Search over thickness of a film with (10-10) faces for a target mean nearest-neighbour distance of Co2Rh (CdI2 type)

This search looks for the thickness of a film with (10-10) faces that gives Co2Rh (CdI2 type) a mean nearest-neighbour distance of 2.413 Å, within 0.004 Å. All runs use PET-OMat-S in UPET 0.3.1. The choice is limited to 4.5, 6.8, 9 and 11.3 Å. Runs at other settings are not possible.

At 9 Å, the first calculation gives 2.433 Å.

Above target. With one point the trend is unknown, so 4.5 Å is tried next. Result: 2.369 Å.

The results at 4.5 Å and 9 Å lie on either side of the target. 6.8 Å sits between them and gives 2.412 Å.

The target was 2.413 Å. This result is within the tolerance. No further runs are needed.